The aim is to find the biaxial strain in the (100) plane at which Ni4B3 (C2/c) has a density of 7.325 g/cm³ (tolerance 0.020 g/cm³). Calculations were run with PBE in VASP. The available settings are limited to -2, -1, 0, +1 and +2 %.

The search begins at +2 %, which yields 7.226 g/cm³. The current value is too low, and stretching a crystal usually lowers its density. The search therefore continued with 0 %, which produced 7.413 g/cm³. On a straight-line estimate the target falls at about +0.9 %, so the next run is at the nearest setting, +1 %. It gives 7.318 g/cm³. This is within the tolerance of the target, so the search ends here.